# Finding the biaxial strain in the (001) plane that gives W2Se3S (Cm) a target density

Using rev-vdW-DF2 as run in Quantum ESPRESSO, calculations are performed for W2Se3S (Cm) at several values of the biaxial strain in the (001) plane until its density lies within 0.01 g/cm³ of 8.60 g/cm³. For this question, the available settings are 0, +0.8, +1.6 and +2.4 %. Runs at any setting in between cannot be made.

Starting at 0 %, the calculation returns 8.78 g/cm³. Stretching a crystal usually lowers its density, as is known from physics. With the current value too high, this fixes the side on which the next setting lies, and +0.8 % was therefore run. Its result was 8.68 g/cm³. By a linear estimate from the two most recent runs, the target lies at about +1.44 %. The calculation at the nearest available setting, +1.6 %, gives 8.59 g/cm³. The value now agrees with the target of 8.60 g/cm³ within the tolerance, and the search is complete after three runs.